**Screening crystals that contain ruthenium for a chosen value of the density**

The question here is which of 16 crystals that contain ruthenium has a density of 10.75 g/cm³, within 0.30 g/cm³. The density is calculated for one candidate at a time with PBEsol in VASP 6.6.1.

Each candidate's mean atomic mass is known in advance, as the following table shows.

```
candidate           mean atomic mass (u)
CaRuPbBiO6 (F-43m)                  65.3
LuRu2Sn (Heusler)                  124.0
Ti2RuSi2 (P4/mbm)                   50.6
Ni7Ru (Im-3m)                       64.0
ZrRuPb2O6 (I4mm)                    70.3
Ru2O3 (R-3c)                        50.0
CoIrRuSi6 (I4mm)                    57.9
TaCo3Ru2 (P3m1)                     93.3
IrRuGe (P6_3/mmc)                  122.0
Ni3PtRu3Ge4 (P3m1)                  87.7
PdRu5SiGe2 (Amm2)                   87.2
Ru4SiPb3 (R3)                      131.7
RuMo (WC type)                      98.5
Ru2SiGe (Heusler)                   75.7
Ta2NbRuO8 (Cmmm)                    57.0
NiIr2Ru (P3m1)                     136.1
```

Earlier results for crystals that contain ruthenium show that those with a higher mean atomic mass mostly have a higher density. This guides the choice among the candidates. A first calculation for Ni7Ru yields 9.75 g/cm³. Too low a result points to a higher mean atomic mass, and Ru2SiGe, at 75.7 u, is calculated next, yielding 9.74 g/cm³. Moving away from the target, the result for Ru2SiGe runs against the rule of thumb, and mean atomic mass evidently is not all that counts. The search goes on. Next comes PdRu5SiGe2, chosen for its higher mean atomic mass of 87.2 u because the last result was too low, and it yields 10.37 g/cm³. A straight line through the last two results puts the target at a mean atomic mass of about 94.1 u. Of the candidates left, TaCo3Ru2 comes nearest at 93.3 u, and it gives 12.25 g/cm³. From a straight line through the last two points, a mean atomic mass of about 88.4 u should meet the target. The nearest candidate left is Ni3PtRu3Ge4, at 87.7 u, giving 10.62 g/cm³. With this result inside the tolerance, the search among crystals ends after five runs.